**Finding a chosen band gap in one of the crystals of three elements**

Goal: find among 10 crystals of three elements one with a band gap of 2.854 eV within 0.100 eV. Candidates are calculated one after another using MS1 in VASP.

The mean nearest-neighbour distance of each candidate is known from earlier calculations. The table below lists them.

| candidate | structure | mean nearest-neighbour distance (Å) |
|---|---|---|
| Al3Cu2Ru | P4/mmm | 2.5592 |
| TiCdN2 | I-42d | 2.0183 |
| LaAlSe3 | R-3c | 2.6330 |
| GdGa3O6 | C2/m | 1.9016 |
| MgTiN2 | I-42d | 1.9734 |
| NbMoSi4 | C2/m | 2.6296 |
| Mg3ZnTe4 | P-43m | 2.7256 |
| Si3Ge3N8 | Cc | 1.7571 |
| LiMgN | half-Heusler | 2.1425 |
| Ba3Ga2O6 | I4/mmm | 2.1631 |

Known trend for crystals of three elements: as mean nearest-neighbour distance rises, band gap mostly falls. The choice of candidates follows this. Candidate 1 is MgTiN2. The calculated band gap is 2.603 eV. Too low. So the next pick has a smaller mean nearest-neighbour distance. GdGa3O6, with 1.9016 Å, gives 2.867 eV. This is the crystal the search was for. The search ends.